## The biaxial strain in the (001) plane that gives GaP (zinc blende) a chosen mean nearest-neighbour distance

The task is to find a biaxial strain in the (001) plane for GaP (zinc blende). At that biaxial strain in the (001) plane, the mean nearest-neighbour distance should be 2.370 Å, within 0.001 Å. Calculations with AM05 in VASP answer this. The settings at which a calculation may be performed are restricted to -1.6, -0.8, 0, +0.8 and +1.6 %.

At 0 %, the first run yields 2.356 Å. So far the result was too low. It is known that stretching a crystal usually moves its atoms apart. That pointed to +1.6 % as the next setting. The run gave 2.370 Å. The target is 2.370 Å, and this is within the tolerance. We stop here.